# Debye temperature among crystals that contain carbon

Calculations with HSE06 in the unnamed plane-wave code, done one candidate at a time, are used to find which of 11 crystals that contain carbon has a Debye temperature of 227.4 K within 20.0 K. Known values of the volume per atom from earlier calculations are collected for all candidates here.

<table>
<tr><th>candidate</th><th>structure</th><th>volume per atom (Å³)</th></tr>
<tr><td>Lu2C</td><td>R-3m</td><td>20.991</td></tr>
<tr><td>ZrNbC2</td><td>P-3m1</td><td>11.906</td></tr>
<tr><td>Ti7NbC4</td><td>R3m</td><td>13.285</td></tr>
<tr><td>Gd2C</td><td>R-3m</td><td>23.954</td></tr>
<tr><td>Ta2VC3</td><td>P-3m1</td><td>10.278</td></tr>
<tr><td>Ta6CN2</td><td>P-31m</td><td>13.357</td></tr>
<tr><td>In2Ni6C</td><td>Fm-3m</td><td>11.820</td></tr>
<tr><td>Ti3C2N</td><td>I4/mmm</td><td>9.731</td></tr>
<tr><td>HfTi3CN3</td><td>Pm-3m</td><td>10.109</td></tr>
<tr><td>ZrTaC2</td><td>P-3m1</td><td>11.882</td></tr>
<tr><td>MoC</td><td>NiAs type</td><td>10.225</td></tr>
</table>

In earlier results for crystals that contain carbon, crystals whose volume per atom is larger mostly had a lower Debye temperature. The search follows this rule within the family.

The first candidate is Ti7NbC4, with a Debye temperature of 542.3 K. Since the result exceeds the target, Lu2C follows, its volume per atom being larger at 20.991 Å³. The result is 274.9 K. A straight line through the last two results puts the target at a volume per atom of about 22.360 Å³. Of the remaining candidates, Gd2C comes nearest (23.954 Å³) and gives 219.1 K. This is the crystal the search was looking for, found after three runs.